## Finding a given effective electron mass within crystals of space group P2/m

One at a time, 9 crystals of space group P2/m are calculated with optB88-vdW in CP2K 2026.2 until one reaches an effective electron mass of 0.57 mₑ, within 0.02 mₑ. Earlier calculations provide these minimum direct gaps for the candidates:

| candidate | minimum direct gap (eV) |
|---|---|
| CaLuScTe2Se2 | 0.595 |
| ZnHgPb6Te8 | 0.443 |
| GeSn3O8 | 0.416 |
| Hf3GeO8 | 2.412 |
| Ti3GeO8 | 1.536 |
| ZnHgPb6S8 | 0.944 |
| HfPtS4 | 0.960 |
| Si3GeO8 | 3.463 |
| YScAl2N4 | 0.795 |

Earlier results for crystals of space group P2/m show that a larger minimum direct gap mostly goes with a larger effective electron mass. This guides the choice.

1. Candidate one is YScAl2N4, at 0.37 mₑ.
2. A larger minimum direct gap should raise the result, so Hf3GeO8 (2.412 eV) follows and gives 0.56 mₑ.

With this result, the crystal sought is found after two runs.